Which of the crystals of space group R-3 meets a set Debye temperature

The target was a Debye temperature of 297.20 K, within 20.00 K, among 12 crystals of space group R-3. Calculations used PBE in GPAW, one candidate at a time.

Each candidate's mean atomic mass was available in advance and is tabulated here.

| candidate | mean atomic mass (u) |
|---|---|
| ScAlO3 | 24 |
| AlInF6 | 32 |
| Si | 28 |
| La2TiPbO6 | 63 |
| MgTiSe3 | 62 |
| RbAsF6 | 34 |
| BePdF6 | 29 |
| CdSnS3 | 65 |
| ScGaF6 | 29 |
| AlInS3 | 48 |
| Ge | 73 |
| Sc2AlBiO6 | 42 |

The search drew on earlier results for crystals of space group R-3, in which a higher mean atomic mass mostly coincided with a lower Debye temperature.

1. For CdSnS3, the first candidate, the result was 183.53 K.
2. The result lay below the target. The next candidate, MgTiSe3, had a lower mean atomic mass (62 u) and gave 283.41 K.

The result for MgTiSe3, 283.41 K, met the target of 297.20 K. The search ended after two runs.